Which of 12 crystals that contain indium has a Young's modulus of 31.5 GPa, within 5.0 GPa? The Young's modulus is calculated with MACE-MPA-0 in MACE 0.3.16, one candidate at a time.

The volume per atom of every candidate is known from earlier calculations:

```
candidate             volume per atom (Å³)
In2Cd3Pt3 (Pmm2)                      18.9
InCuPt2 (P4/mmm)                      15.9
Al3InSb3As (R3m)                      29.6
AlIn2Bi3 (P3m1)                       37.2
GaInAs2 (Cm)                          26.8
ScIn3O6 (R-3)                         12.9
In4SbAsN2 (Pmm2)                      23.0
Zn2AlInO5 (P6_3/mmc)                  11.9
Y2InPb5 (I4/mmm)                      28.5
Y3ScGaInN6 (Cm)                       13.1
YAlInN3 (P2_1)                        14.6
ScAl2InO6 (P-3m1)                     10.9
```

The choice draws on earlier results for crystals that contain indium: there, a larger volume per atom usually comes with a lower Young's modulus.

1. The search starts with Y3ScGaInN6, which gives 156.7 GPa.
2. Since the result lies above the target, Al3InSb3As comes next, with a larger volume per atom of 29.6 Å³. Its value is 61.6 GPa.
3. Linear estimate: a volume per atom of about 34.8 Å³. Nearest remaining candidate: AlIn2Bi3, at 37.2 Å³, giving 30.1 GPa.

With this result, the crystal sought is found after three runs.